To establish the biaxial strain in the (10-10) plane at which the minimum direct gap of Al7InN8 (P3m1) equaled 1.38 eV to within 0.02 eV, a series of revPBE calculations was run in SIESTA. The crystal structures had been relaxed with PBEsol before these calculations. Only the settings -2, -1, 0, +1 and +2 % were available for the calculations.

The search began at 0 %, which gave 1.64 eV.

The result exceeded the target. Since one run could not indicate the direction, a further run followed at -2 %, which gave 1.68 eV.

The result moved further from the target, and the search turned to the other side, at +2 %, which gave 1.37 eV.

The target of 1.38 eV was thus met within the tolerance, and no further runs were made.